### Volume per atom of TiS (NiAs type) as a function of strain along [1-100] under uniaxial stress

Below, the strain along [1-100] under uniaxial stress is varied for TiS (NiAs type) until its volume per atom lies within 0.010 Å³ of 14.682 Å³. The calculations were done in VASP with r2SCAN+rVV10. Keep in mind that runs exist for -3.6, -2.4, -1.2 and 0 % only.

The first run, at 0 %, gives 14.749 Å³. Given that the value is too high and that stretching a crystal usually gives it more volume, the appropriate next setting is −2.4 %. It yields 14.597 Å³. A straight line through the two latest points meets the target at roughly −1.1 %, so the next run is at the nearest available setting, −1.2 %. It yields 14.676 Å³. This meets the target within the tolerance. In total the search took three runs.